**The mean nearest-neighbour distance of crystals that contain copper: a search for a given value**

Calculations with PBEsol in VASP were made, one candidate at a time, to find which of 13 crystals that contain copper reached a mean nearest-neighbour distance of 2.621 Å, within 0.030 Å.

For all candidates, the mean atomic mass had already been established. It is listed below.

| candidate | mean atomic mass (u) |
|---|---|
| MgCdCu2O4 (P4mm) | 41.0 |
| NiCu7 (Fm-3m) | 62.9 |
| Ni5CuO8 (F-43m) | 34.6 |
| AlInCu3O6 (R3m) | 38.9 |
| Cu4BiAs3S4 (Pm) | 68.0 |
| ZrCu (P4/nmm) | 77.4 |
| BaLiCuO2 (Imma) | 48.0 |
| CeCuSb2 (P4/nmm) | 111.8 |
| InCuO2 (P3m1) | 52.6 |
| NiCu4AgSn2 (Amm2) | 82.3 |
| Al3Cu (Cmmm) | 36.1 |
| Cu2Ir2W3Mo (Pm) | 144.9 |
| InCoCu (P3m1) | 79.1 |

For crystals that contain copper, a higher mean atomic mass had mostly coincided with a larger mean nearest-neighbour distance in earlier results, so candidates were selected with this in mind.

First, InCoCu was calculated, with a result of 2.537 Å. Since the result was too low, the next candidate was chosen with a higher mean atomic mass. This was CeCuSb2 (111.8 u), which gave 2.885 Å. A straight line through the last two results gave about 87.0 u for the mean atomic mass at the target. The candidate left closest to this was NiCu4AgSn2, at 82.3 u, and it gave 2.631 Å. It was thus the crystal the search had aimed at, and no further candidates were examined.